## Adjusting the pressure to reach a required minimum direct gap of AgBr (rock salt)

At which pressure does the minimum direct gap of AgBr (rock salt) come to 3.55 eV, within 0.04 eV? This was determined from r2SCAN calculations in the unnamed plane-wave code. Only a fixed set of settings can be used for the runs, namely -2, -1, 0, 0.3, 0.7, 1.5, 3, 5, 7.5 and 10 GPa.

The initial run was done at 0 GPa and yields 3.20 eV. This is too low, and from one run the direction to go is not known, so a second run is made at 0.3 GPa. It gives 3.23 eV. From a straight line through the two most recent results, the target should be met near 3.50 GPa. The run was made at 3 GPa, the nearest possible setting, giving 3.42 eV. A linear estimate from the last two runs puts the target at about 4.85 GPa. The closest setting available, 5 GPa, was used and gives 3.55 eV. This falls within the tolerance, so the search is complete after four runs.